For Ca2TeSe (R3m), where does the minimum direct gap hit 2.49 eV, to within 0.01 eV, as we vary the strain along [0001] under uniaxial stress? We find out with PBEsol in VASP. Now, runs can be done at -1.5, -0.75, 0, +0.75 and +1.5 %, but not at any other setting.

Beginning at 0 %, the result is 2.53 eV. That's above the target. Since one run can't tell us the direction, we add a run at +1.5 %, which gives 2.45 eV. The linear estimate from the last two runs is about +0.75 %. We take +0.75 %, as close as we can get, which gives 2.49 eV. So we have hit the target of 2.49 eV within the tolerance, and it took three runs in total.